Finding the thickness of a film with (11-20) faces that gives MnFeNiPt (R3m) a chosen net spin moment per atom

Our target is a net spin moment per atom of 1.906 μB for MnFeNiPt (R3m), with a tolerance of 0.006 μB. The setting we vary is the thickness of a film with (11-20) faces, and each run uses PBEsol in the unnamed plane-wave code. Runs are limited to 4, 5.3, 6.7 and 8 Å, and no other setting can be chosen.

A first run at 8 Å yields 1.781 μB.

With the first result too low and the first setting already at the edge of the range, there is only one direction left to search. Running 5.3 Å next gives 1.831 μB.

That step helped but did not reach the target. A run further on, at 4 Å, gives 1.908 μB.

The result is within the tolerance, which ends the search.